Finding a crystal with a set band gap among crystals that contain bismuth

Among 14 crystals that contain bismuth, one with a band gap of 0.629 eV is sought. The tolerance is 0.090 eV. Candidates are calculated one after another with G0W0@PBE in VASP. The structures used here come from an earlier relaxation with PBEsol. The mean atomic mass is known for all candidates. The table lists it.

| candidate | structure | mean atomic mass (u) |
|---|---|---|
| ScBiO3 | P6_3/mmc | 60.4 |
| Y2Ni2BiSb | R3m | 104.3 |
| LaBi2ClO4 | P4/mmm | 82.0 |
| Ge2Bi2Te5 | Cm | 133.5 |
| TlBiS2 | R-3m | 119.4 |
| SrMg2Bi2 | P-3m1 | 110.8 |
| CuBiO2 | P2_1/m | 76.1 |
| Li2NbBiO6 | R3 | 41.2 |
| AlBiO3 | P4mm | 56.8 |
| K3Bi | Fm-3m | 81.6 |
| KBiS2 | R-3m | 78.0 |
| BaLiBi | P6_3/mmc | 117.8 |
| LiMgBi | half-Heusler | 80.1 |
| GaInBi2O6 | P-6m2 | 69.8 |

The choice of candidates is guided by earlier results. For crystals that contain bismuth, those with a higher mean atomic mass mostly have a smaller band gap.

The search starts with GaInBi2O6. The result is 2.054 eV. This result is too high. A crystal with a higher mean atomic mass is therefore next. This is SrMg2Bi2, with a mean atomic mass of 110.8 u. It gives 1.101 eV. By a straight line through the last two points, the target lies near a mean atomic mass of 131.1 u. Of the candidates left, Ge2Bi2Te5 is closest, with 133.5 u. It yields 0.425 eV. A linear estimate gives about 126.6 u for the mean atomic mass. Among the remaining crystals, TlBiS2 at 119.4 u is nearest. It gives 0.546 eV. The tolerance is met. The search ends after four runs.